On the share of Pt replaced by Au required for a given longitudinal speed of sound of Pt (fcc)

At which share of Pt replaced by Au does the longitudinal speed of sound of Pt (fcc) come to 3.473 km/s, within 0.050 km/s? Calculations with PBEsol, carried out in VASP 6.6.1, are used to answer this. Calculations can be carried out only at the following settings: 0, 25, 50, 75 and 100 %.

The first run, at 25 %, gives 4.040 km/s.

This exceeds the target. To learn which way to go, a second run is made at 75 %, which gives 3.438 km/s.

This is within the tolerance, and the search ends here.